**Searching crystals that contain barium for a target band gap**

We look for a crystal with a band gap of 4.90 eV, give or take 0.20 eV, among 14 crystals that contain barium. Each candidate is calculated in turn with vdW-DF-cx in VASP 6.6.1. All structures used here were first relaxed with PBEsol. The table below lists the mean atomic mass of each candidate, which is already known.

```
candidate,mean atomic mass (u)
Ba2Zr2Te3Se3 (Amm2),107.68
BaNiS2 (P4/nmm),65.04
BaSiO3 (P2_12_12_1),42.68
BaSrRu2O6 (Fm-3m),52.31
BaCaRuO4 (I4mm),48.92
Ba4Si3GeO12 (P1),44.91
BaGeO3 (P2_12_12_1),51.59
BaSrFeBiO6 (F-43m),58.58
BaZrO3 (I4/mcm),55.31
Ba2HfTiO6 (P4/mmm),59.70
BaPd2As2 (I4/mmm),100.00
Ba2SiGeO6 (P2_1),47.14
Ba4SiGe3O12 (P1),49.36
BaSrZrTiO6 (Pmm2),46.00
```

In crystals that contain barium, as earlier results show, the band gap mostly decreases as the mean atomic mass becomes higher. This served as our guide in the search.

The search begins with Ba2Zr2Te3Se3. Its band gap is 0.00 eV.

The result is below the target. We therefore pick BaSrFeBiO6, whose mean atomic mass is lower at 58.58 u, and obtain 0.00 eV.

Too low, so we move to a lower mean atomic mass. The candidate BaSiO3 has 42.68 u and gives 4.86 eV.

This crystal therefore meets the requirement, which completes the search after three runs.